**Which of the crystals that contain vanadium has the wanted density of states near the Fermi level**

Here the question is which of 12 crystals that contain vanadium gives a density of states near the Fermi level of 0.59 states/eV per atom. A deviation of 0.01 states/eV per atom is allowed. The density of states near the Fermi level is calculated candidate by candidate, using PW91 in VASP. The geometries were not relaxed in this step. They had been relaxed with PBE before. The mean atomic mass is already available for all candidates. The table gives it.

| candidate | mean atomic mass (u) |
|---|---|
| TiNbVN3 (P3m1) | 39.0 |
| V3Ga2Fe3N2 (P-4m2) | 48.8 |
| Hf3V2N5 (Immm) | 70.7 |
| V3Ga2Ni3N2 (P-4m2) | 49.6 |
| Nb3V3GeSn (Pmm2) | 77.9 |
| Ba2VAlSe6 (P4/mmm) | 82.6 |
| VSi2 (P6_422) | 35.7 |
| TiVC2 (R-3m) | 30.7 |
| TiVCN (R3m) | 31.2 |
| Ca3VAs2C (P-6m2) | 47.6 |
| V2Si3C5 (P3m1) | 24.6 |
| BaVS3 (P6_3/mmc) | 56.9 |

For crystals that contain vanadium, earlier results link two properties. When the mean atomic mass is higher, the density of states near the Fermi level is mostly higher. The search follows this trend.

Start with V3Ga2Fe3N2. The calculation gives 0.80 states/eV per atom. This lies above the target. A lower mean atomic mass should help. TiVCN is taken next, with a mean atomic mass of 31.2 u. The result is 0.44 states/eV per atom. Draw a straight line through the last two results. It reaches the target near a mean atomic mass of 38.5 u. The closest remaining candidate is TiNbVN3, with 39.0 u. Its result is 0.45 states/eV per atom. The value falls short. So the search moves to a higher mean atomic mass. Next is Ca3VAs2C, with 47.6 u. It yields 0.59 states/eV per atom. The value lies within the tolerance. The crystal we wanted has been found.